Among 9 crystals that contain niobium, we seek a crystal whose density of states near the Fermi level equals 0.568 states/eV per atom to within 0.009 states/eV per atom. Candidates are calculated one after the other with PBE+rVV10L, using VASP 6.6.1. Structural relaxation preceded the calculations and was carried out with r2SCAN.

The following table lists the candidates together with the mean atomic mass of each, already known.

| candidate | structure | mean atomic mass (u) |
|---|---|---|
| LaNbAlPbO6 | F-43m | 56.2 |
| Ti2NbCN2 | I4mm | 38.1 |
| SrNb2PbO6 | P4/mmm | 57.7 |
| NbWSi4 | Amm2 | 64.8 |
| HfTiNbN3 | I4mm | 60.2 |
| HfTaNbN3 | I4mm | 82.4 |
| NbAg | Pmma | 100.4 |
| HfNbVN3 | I4mm | 60.7 |
| SrNb2SnO6 | P4/mmm | 48.8 |

For crystals that contain niobium, previous calculations indicate that the density of states near the Fermi level is mostly higher where the mean atomic mass is higher. The candidates are selected on this basis.

The first calculation, for NbAg, yields a density of states near the Fermi level of 0.630 states/eV per atom.

The value lies above the target. Choosing a lower mean atomic mass, the next candidate is NbWSi4 at 64.8 u, giving 0.562 states/eV per atom.

The crystal sought has thereby been found, after two runs in total.